The question was at which pressure the volume per atom of GeO2 (rutile) reaches 9.32 Å³, within 0.04 Å³. It was answered by calculations with PBE+D3 in SIESTA 5.4.2. Runs can only be carried out at the following settings: 0, 5, 10 and 15 GPa.

First, a run at 0 GPa was made, giving 9.90 Å³. The run so far gave a value that is too high, and pressure lowers the volume per atom. This points towards 10 GPa, which was run next and gave 9.44 Å³. The direction was right but the step too short, so the search went on to 15 GPa, which gave 9.25 Å³. Neither 10 GPa nor 15 GPa gives a result within the tolerance, although the target of 9.32 Å³ lies between their results and no available setting lies between them. The closest value, 9.25 Å³, was obtained with 15 GPa. The target would be reached at about 13.2 GPa on a straight line between the two.